Using r2SCAN in VASP 6.6.1, we search for the pressure at which the band gap of Sr2HfTiO6 (P4/mmm) equals 2.31 eV, give or take 0.01 eV. Calculations are available only at 0, 3, 6 and 12 GPa, so the answer has to be one of these settings.

At 0 GPa, the starting point, the result is 2.26 eV.

Too low at the outermost setting: the remaining candidates all lie on one side. Moving to 6 GPa, we obtain 2.36 eV.

From a straight line through the two latest points, the target should lie at roughly 3.0 GPa. A run at 3 GPa, the nearest setting to this, yields 2.31 eV.

That is close enough to 2.31 eV, and the search stops after three runs.